**Finding the biaxial strain in the (001) plane that gives Ni2SiGe (P2_1/m) a chosen density**

We look for the biaxial strain in the (001) plane at which Ni2SiGe (P2_1/m) has a density of 7.319 g/cm³, within 0.010 g/cm³, using PET-OMAD-S in UPET 0.3.1. The set of possible settings is limited to -2, -1, 0, +1 and +2 %.

At 0 %, the first result is 7.260 g/cm³. Our value is too low. It is known that stretching a crystal usually lowers its density. Following that, we try −2 % and obtain 7.367 g/cm³. A linear estimate from the last two runs puts the target near −1.1 %. We run at −1 %, the closest setting available, and get 7.314 g/cm³. This is within the tolerance, so the search ends here.